Below, the share of Ge replaced by Si is varied for Ge3N4 (Fd-3m) until its volume per atom lies within 0.090 Å³ of 8.701 Å³. The calculations were done in the unnamed code with PBE. Calculations are available only at the following settings: 0, 33.3, 66.7, 83.3 and 100 %.

The search begins with a run at 66.7 %. The result is 9.029 Å³. The result is above the target. A single run does not tell us the direction, so a second one follows at 0 %, giving 10.261 Å³. The last two runs, joined by a straight line, point to about 84 %. The nearest available setting is 83.3 %. It gives 8.734 Å³. At 83.3 % we get 8.734 Å³, which is close enough to 8.701 Å³. The search is finished after three runs.

The table below lists every run described above, in the order in which it was made.

| share replaced (%) | volume per atom (Å³) |
|---|---|
| 66.7 | 9.029 |
| 0 | 10.261 |
| 83.3 | 8.734 |